Search of tin vacancies for a given defect formation energy

Goal: among 17 tin vacancies, find one with a defect formation energy of 6.595 eV, within 0.400 eV. Defect formation energy is calculated one candidate at a time with PBE in VASP. Outward shift of the neighbours of the candidates, from earlier calculations:

| candidate | crystal structure | defect | mean outward shift of neighbours (Å) |
|---|---|---|---|
| BaSn2PbO6 | Amm2 | Sn vacancy, cell of 29 atoms | 0.17 |
| HfSnO4 | Cmmm | Sn vacancy, +1.6% biaxial strain in the (100) plane, cell of 23 atoms | 0.24 |
| GeSn3O8 | Immm | Sn vacancy (site 2 of 2), cell of 23 atoms | 0.06 |
| KAu4Sn2 | I4/mcm | Sn vacancy, cell of 27 atoms | -0.05 |
| Ba2ZrSnO6 | P4/mmm | Sn vacancy, cell of 39 atoms | 0.12 |
| Si3Sn | Pmma | Sn vacancy, cell of 31 atoms | -0.33 |
| Si2Sn | Imm2 | Sn vacancy, cell of 29 atoms | -0.39 |
| ZnCdSn2O6 | R3 | Sn vacancy (site 2 of 2), cell of 39 atoms | 0.30 |
| TaSiSnC | Pmm2 | Sn vacancy, cell of 31 atoms | -0.50 |
| Mg2GeSnO6 | R3 | Sn vacancy, cell of 39 atoms | 0.20 |
| Si4SnC5 | R3m | Sn vacancy, cell of 39 atoms | -0.02 |
| HfSi2SnO8 | I-4m2 | Sn vacancy, cell of 47 atoms | 0.13 |
| In2Ag4SnSb | Pmm2 | Sn vacancy, cell of 31 atoms | -0.35 |
| Si2SnC3 | P3m1 | Sn vacancy, cell of 23 atoms | 0.04 |
| Sn4Pb2Se3S3 | Pm | Sn vacancy (site 4 of 4), cell of 23 atoms | 0.09 |
| SiGeSn2 | R3m | Sn vacancy (next to 1 Si and 3 Sn), cell of 27 atoms | -0.54 |
| Zn2SnO4 | spinel | Sn vacancy, cell of 27 atoms | 0.24 |

Earlier results for tin vacancies show that a larger outward shift of the neighbours mostly comes with a higher defect formation energy. This guides the choice of candidate. The Sn vacancy in Si2Sn is run first and gives 3.216 eV. The result is below target, so the Sn vacancy in KAu4Sn2, with a larger outward shift of the neighbours of -0.05 Å, is next. It gives 1.161 eV. The Sn vacancy in KAu4Sn2 breaks the rule of thumb. Other factors besides outward shift of the neighbours matter here. Result too low. Next candidate the Sn vacancy in ZnCdSn2O6, outward shift of the neighbours 0.30 Å, larger than before. Result 9.466 eV. Linear estimate: outward shift of the neighbours near 0.18 Å. The Sn vacancy in BaSn2PbO6, at 0.17 Å, is nearest among those left and gives 6.647 eV. Target met. This crystal ends the search after four runs.